This section determines the pressure at which SrZrTi2O6 (P4/mmm) has a mean nearest-neighbour distance of 2.0284 Å, within 0.0020 Å, using PBEsol in VASP. Only the following settings are available for the runs: 0, 4, 8 and 12 GPa.

With the first setting, 8 GPa, the value is 2.0373 Å. Because pressure usually brings the atoms closer together, a value that is too high calls for a move toward 12 GPa. The run there gives 2.0271 Å. The target of 2.0284 Å is met within the tolerance, and no further runs are needed. By interpolation, the value of exactly 2.0284 Å corresponds to about 11.49 GPa.